Using GPAW 26.7.0 and PBEsol, the ionisation energy is calculated for candidates from a set of 11 single layers that contain chlorine, one at a time, until a value within 0.04 eV of 7.62 eV is found. Structures used in these calculations had been relaxed with PBE. The candidates and their band gap, as obtained in earlier calculations:

| candidate | band gap (eV) |
|---|---|
| CuAuCl2O4 | 0.9 |
| ScFeCl6 | 0.8 |
| FeCl3 | 0.4 |
| LiGaCl4 | 3.2 |
| SnPbCl4 | 2.4 |
| LiInCl4 | 3.4 |
| LiScCl4 | 3.1 |
| CdSn2PbCl8 | 2.7 |
| LiAlCl4 | 4.5 |
| ZnGeCl6 | 2.5 |
| CdSnCl4 | 3.0 |

For single layers that contain chlorine, earlier results indicate that band gap and ionisation energy mostly rise together: a larger band gap goes with a higher ionisation energy. This relation is used to select candidates.

Candidate 1: ScFeCl6. Calculated ionisation energy: 7.43 eV. The value is too low. SnPbCl4, with its larger band gap of 2.4 eV, is calculated next and yields 6.85 eV. SnPbCl4 moves the result in the wrong direction. The rule based on band gap does not hold in this case, and the search is continued. To raise the result, LiAlCl4 is chosen, whose band gap is larger (4.5 eV). Its value is 7.62 eV. This crystal is the one sought, and the search ends.